The question is at what share of Sb replaced by P the formation energy of Al5In2Sb6As (Cm) reaches -0.410 eV/atom, to within 0.020 eV/atom. It is answered by calculations with PET-MAD-S 1.6 in UPET 0.3.1. For reference, the available settings are 0, 33.3, 50, 83.3 and 100 %, and no others.

A first calculation at 0 % comes out at -0.281 eV/atom.

Value too high on the first run, at the limit of the range. With only one side left to try, 50 % is the obvious next step. It returns -0.403 eV/atom. This meets the target of -0.410 eV/atom to within the tolerance, and the search ends.